Crystals of three elements and their effective electron masses: finding the one we needed

Among 12 crystals of three elements, we looked for a crystal whose effective electron mass came to 0.180 mₑ, to within 0.020 mₑ, running PBE+D3(BJ) in CP2K for one candidate at a time.

Here is the minimum direct gap for each candidate, as known from earlier calculations.

| candidate | structure | minimum direct gap (eV) |
|---|---|---|
| NaLi7O4 | P-43m | 4.663 |
| CdH2O2 | P-3m1 | 2.016 |
| MgPbO2 | P4mm | 2.306 |
| KAuF4 | I4/mcm | 2.291 |
| RbAgI2 | P-3m1 | 2.230 |
| Sn5Se2S8 | P3m1 | 1.067 |
| GaAlN2 | R3m | 2.652 |
| HgPbSe2 | P3m1 | 0.690 |
| LiSbO2 | R-3m | 1.100 |
| Al4AsP3 | Amm2 | 1.461 |
| MgGeAs2 | I-42d | 0.625 |
| Rb3LiGe4 | Pnma | 0.948 |

Among crystals of three elements, earlier results showed a larger minimum direct gap mostly going with a larger effective electron mass, and that guided which candidate we picked. First up was LiSbO2. Its effective electron mass was 0.365 mₑ. It was too high, so we went for a crystal with a smaller minimum direct gap. That was Rb3LiGe4, at 0.948 eV, and it came out at 0.312 mₑ. To bring the value down, the next pick had a smaller minimum direct gap. It was HgPbSe2, whose minimum direct gap was 0.690 eV, and the result was 0.141 mₑ. The search came up empty. What we had computed, together with the rule behind the search, put the wanted minimum direct gap between 0.690 eV and 0.948 eV. When we went through the candidates not yet tried, none of them had a minimum direct gap in that interval. Our closest result was 0.141 mₑ, for HgPbSe2.